### Finding the biaxial strain in the (001) plane that gives LiInCd2Se4 (I-42m) a chosen strain normal to the plane

At which biaxial strain in the (001) plane does the strain normal to the plane of LiInCd2Se4 (I-42m) reach 3.66 %, within 0.40 %? Calculations with PET-OMat-S in UPET answer this. Calculations are available only at the following settings: -3, -1.5, +1.5 and +3 %.

The first run, at -1.5 %, gives 1.84 %.

The value so far is too low. Since a crystal that is stretched in a plane usually gets thinner across it, the next setting should lie on the side this indicates, so we try -3 %. It gives 3.65 %.

This is within the tolerance of the target, so the search ends here.